Finding a crystal with a chosen effective hole mass among crystals that contain potassium

We have 8 crystals that contain potassium, and we want to find one with an effective hole mass of 1.554 mₑ, within 0.008 mₑ. The effective hole mass is calculated with TPSS in VASP, one candidate at a time. The atomic positions and cell shapes come from an earlier relaxation with r2SCAN. Before we begin, it helps to look at the band gap of each candidate. The values come from earlier calculations and are shown below.

```
candidate,structure,band gap (eV)
KScZr2O6,Amm2,3.56
KScSn2O6,Amm2,1.54
KYTi2O6,P4/mmm,1.74
KScHf2O6,Amm2,3.59
KYHf2O6,P4/mmm,3.22
KYZr2O6,P4/mmm,2.85
KScTi2O6,Amm2,2.49
KYSn2O6,P4/mmm,1.81
```

Among crystals that contain potassium, a larger band gap mostly goes together with a larger effective hole mass, as earlier results show. This gives us a useful hint for choosing the next candidate. We begin the search with KScHf2O6. The result is 1.752 mₑ. The result is above the target. Moving to a smaller band gap leads to KScTi2O6, whose band gap is 2.49 eV. The calculation gives 1.607 mₑ. To bring the value down, a crystal with a smaller band gap is needed. KYSn2O6, with a band gap of 1.81 eV, gives 1.611 mₑ. Here the rule of thumb fails: KYSn2O6 takes us away from the target. The band gap is a useful guide, but not the only thing that counts. We go on to the next step. Since the value exceeds the target, the next candidate should have a smaller band gap. The calculation for KScSn2O6, whose band gap is 1.54 eV, gives 1.546 mₑ. This falls within the tolerance, so the search is complete after four runs, and this crystal is our answer.